The question is at which biaxial strain in the (10-10) plane the Fermi velocity of TaWN2 (P-6m2) reaches 5.647 ×10⁵ m/s, within 0.009 ×10⁵ m/s. We answer it with PBE calculations in SIESTA 5.4.2. The structures weren't relaxed again. They had been relaxed with PBEsol before. Runs exist for -2.25, -1.5, -0.75 and 0 %. Those are the only settings we can pick from.

At 0 %, the first calculation comes out at 5.761 ×10⁵ m/s. So the opening run was at the edge of the range, and it gave too high a value. There is no room to go further out, which means every remaining candidate is on one side. We take -1.5 % next and get 5.642 ×10⁵ m/s. This is close enough to the target of 5.647 ×10⁵ m/s, and we can stop. An interpolation between the runs puts an exact 5.647 ×10⁵ m/s at roughly -1.437 %.